The aim was to find the biaxial strain in the (0001) plane for which AuSn (NiAs type) has a volume per atom of 23.1 Å³, to a tolerance of 0.1 Å³. Calculations were carried out with PBEsol in Quantum ESPRESSO. Runs are available at -2, -1, 0, +1 and +2 % and at no other settings.

The first run was performed at 0 % and gave 22.4 Å³. The current result was too low, and given that stretching a crystal usually gives it more volume, the appropriate next setting was +1 %. This run returned 22.8 Å³.

A straight line through the last two points reaches the target at about +1.7 %. The nearest available setting is +2 %, which gave 23.1 Å³. With this value inside the tolerance, the search was concluded.